The aim is a mean nearest-neighbour distance of 2.61 Å for GaAgTe2 (I-42d), with a tolerance of 0.01 Å. The required thickness of a film with (110) faces is located by a series of PET-OMat-S calculations in UPET. The settings considered here are restricted to 4.5, 6.7, 8.9 and 11.1 Å.

At 6.7 Å, a value of 2.64 Å is obtained. As the value lies above the target and one run alone does not indicate the trend, 8.9 Å is tried next, giving 2.65 Å. The previous step was in the wrong direction. The next run is therefore made at 4.5 Å, on the opposite side, and gives 2.61 Å. This lies within the tolerance, and the search was concluded after three runs.

A complete list of the runs, arranged chronologically, is given in the following table.

| thickness (Å) | mean nearest-neighbour distance (Å) |
|---|---|
| 6.7 | 2.64 |
| 8.9 | 2.65 |
| 4.5 | 2.61 |